Using PBE in VASP, the volume per atom is calculated for candidates from 14 crystals that contain mercury in turn until one lies within 1.00 Å³ of 18.10 Å³.

Known values of mean atomic mass for all candidates are listed here.

| candidate | mean atomic mass (u) |
|---|---|
| HoHgF4 (F-43m) | 74 |
| HgPbH3 (cubic perovskite) | 82 |
| Hg2Se (P-3m1) | 160 |
| Hg2Si (antifluorite) | 143 |
| Pr4Hg (Im-3m) | 153 |
| Ti2Hg (P4/mmm) | 99 |
| Rb2Hg (P4/mmm) | 124 |
| RbHgH3 (cubic perovskite) | 58 |
| Ta2Hg (P6/mmm) | 187 |
| HgSi4 (Im-3m) | 63 |
| Hg2SbI (P6/mmm) | 162 |
| Cd5HgS6 (P3m1) | 80 |
| InHgSe2 (I4/mcm) | 118 |
| RbHg6 (Fm-3m) | 184 |

In earlier results for crystals that contain mercury, the mean atomic mass and the volume per atom mostly rise together: a higher mean atomic mass comes with a larger volume per atom. This is used to select candidates.

1. The first candidate is Cd5HgS6, with a volume per atom of 26.33 Å³.
2. The value exceeds the target, so the search moves to a lower mean atomic mass. RbHgH3, at 58 u, gives 14.85 Å³.
3. On a linear estimate, the target corresponds to a mean atomic mass of about 64 u. Among the candidates not yet tried, HgSi4 is closest with 63 u. Its result is 22.09 Å³.

No remaining candidate has a mean atomic mass between 58 u and 63 u, which is where the results and the search rule place the wanted crystal. The search therefore ends without a match after three runs. Of the crystals computed, RbHgH3 came closest, with 14.85 Å³.